# Co4Ni5Cu3 (Pmm2): determination of the pressure that yields a specified density

At which pressure does Co4Ni5Cu3 (Pmm2) attain a density of 9.06 g/cm³, within 0.05 g/cm³? The question was addressed by a series of SevenNet-0 calculations in SevenNet. No settings other than 0, 5, 10, 15 and 20 GPa are accessible in the calculations.

The first run, at 0 GPa, gave 8.91 g/cm³. It is known that pressure raises the density. Because the current value is too low, 5 GPa was chosen next, and it yielded 9.16 g/cm³. Neither 0 GPa nor 5 GPa gives a result within the tolerance of the target, although 9.06 g/cm³ lies between the two. No further settings are available between them. The best result is 9.16 g/cm³, obtained with 5 GPa, and the target corresponds to about 3.0 GPa on a straight line between the two results.